A target transverse speed of sound among crystals of four elements

There are 9 crystals of four elements to choose from. We look for one with a transverse speed of sound of 1.738 km/s, within 0.100 km/s, calculating one candidate at a time with PBE+D3 in SIESTA 5.4.2. For each candidate, the mean atomic mass is known in advance, as listed below.

```
candidate	structure	mean atomic mass (u)
AlGaSbAs	P3m1	73.3
Na2Ag2TeSe	P4mm	78.0
ZnCdSeS	P3m1	72.2
In2Ag3BiO6	C2/m	71.5
MgZnAl4O8	F-43m	23.3
K2Ag2TeSe	P4mm	83.4
Ba2ZnHgO4	P4/mmm	75.6
AlGa2InO6	R3	37.7
Li2Ag2TeSe	P4mm	72.7
```

Among crystals of four elements, a higher mean atomic mass has in earlier results mostly gone together with a lower transverse speed of sound. The search draws on this tendency.

For Ba2ZnHgO4, the first candidate, the calculation yields 1.564 km/s.

The value lies below the target. A lower mean atomic mass is called for, and Li2Ag2TeSe, at 72.7 u, gives 1.451 km/s.

For Li2Ag2TeSe, the value moved the wrong way. So the mean atomic mass does not decide the matter alone. The search proceeds. The next candidate, In2Ag3BiO6, has a lower mean atomic mass of 71.5 u, since the last result was too low. It gives 1.726 km/s.

This meets the target of 1.738 km/s within the tolerance. The crystal sought has been found after three runs.